## Matching a target strain normal to the plane in MgBr2 (CdI2 type) through the biaxial strain in the (0001) plane

To find the biaxial strain in the (0001) plane at which the strain normal to the plane of MgBr2 (CdI2 type) comes to −0.097 % (within 0.040 %), I ran PET-MAD-S 1.6+D3(BJ) calculations in UPET 0.3.1. The available runs are at -1, -0.5, +0.5 and +1 %, and computing at any other setting was not possible.

A first run at −1 % yields 1.657 %.

The value so far is too high. Since a crystal that is stretched in a plane usually gets thinner across it, the next setting to try is −0.5 %, which gave 0.104 %.

Since the change was in the right direction but too small, +0.5 % comes next, with −0.093 %.

That is within tolerance of the target, so the search stops here.

Below is each run mentioned above, listed in the order it was made.

<table>
<tr><th>strain (%)</th><th>normal strain (%)</th></tr>
<tr><td>−1</td><td>1.657</td></tr>
<tr><td>−0.5</td><td>0.104</td></tr>
<tr><td>0.5</td><td>−0.093</td></tr>
</table>